Finding a crystal with a given minimum direct gap among crystals that contain tellurium

The task is to find, among 12 crystals that contain tellurium, a crystal with a minimum direct gap of 2.6 eV. The tolerance is 0.1 eV. The calculations use PBE in CP2K, one candidate at a time. The structures used here were not relaxed with the same method. Their relaxation had been done with PBEsol.

Before the search, the mean atomic mass is known for all candidates. Here are the values.

| candidate | structure | mean atomic mass (u) |
|---|---|---|
| Cd4Te2SeS | Cm | 102.0 |
| Zn2CdTe3 | I-4m2 | 104.3 |
| Pb5TeS4 | I4/m | 129.2 |
| Zn2TeSe | P2 | 84.3 |
| Nb2Te2O9 | Fdd2 | 45.0 |
| In6TeO12 | R-3 | 53.1 |
| Zn2InAgTe4 | I-42m | 108.0 |
| Cd5TeSe4 | I-4m2 | 100.6 |
| WMoTeO9 | P3m1 | 45.9 |
| Zn2TeSe | Pmn2_1 | 84.3 |
| GeSnTe2 | Cm | 111.6 |
| Y3AgTeSeS3 | P-6 | 75.3 |

We use a rule from earlier results for crystals that contain tellurium. In these crystals, the minimum direct gap mostly falls as the mean atomic mass rises. So a higher mean atomic mass points to a smaller minimum direct gap. First, Pb5TeS4 is calculated. Its minimum direct gap is 0.2 eV. This is below the target. A lower mean atomic mass should help. In6TeO12 has a mean atomic mass of 53.1 u, and its result is 1.1 eV. The result is too low. The search moves to a lower mean atomic mass. The next candidate is Nb2Te2O9, at 45.0 u. It yields 3.0 eV. By a straight line through the last two results, the target lies near a mean atomic mass of 46.7 u. We take WMoTeO9, whose mean atomic mass of 45.9 u is closest among those left. It gives 1.6 eV. The closest result of the search was 3.0 eV, found for Nb2Te2O9. By the guiding rule and the values obtained, the wanted mean atomic mass lies between 45.0 u and 45.9 u. None of the untried candidates reaches that range. The search ends at this point.